**Isotopically pure lattice thermal conductivity at 300 K of BaF2 (fluorite) as a function of biaxial strain in the (111) plane**

Goal of this search: an isotopically pure lattice thermal conductivity at 300 K of 5.78 W/(m K) for BaF2 (fluorite), with a tolerance of 0.08 W/(m K). The setting varied is biaxial strain in the (111) plane. Calculations use PET-OMat-S in UPET. Only a limited set of settings is available. It consists of -3, -2, -1 and 0 %.

The search begins at 0 %, with a result of 5.13 W/(m K). Because the first run sat at the end of the range and came out too low, only one side can be searched. −2 % is tried next. It yields 6.36 W/(m K).

A straight line through the last two runs reaches the target near −1.1 %. The closest available setting is −1 %. It gives 5.83 W/(m K). That is close enough to 5.78 W/(m K). The search stops after three runs.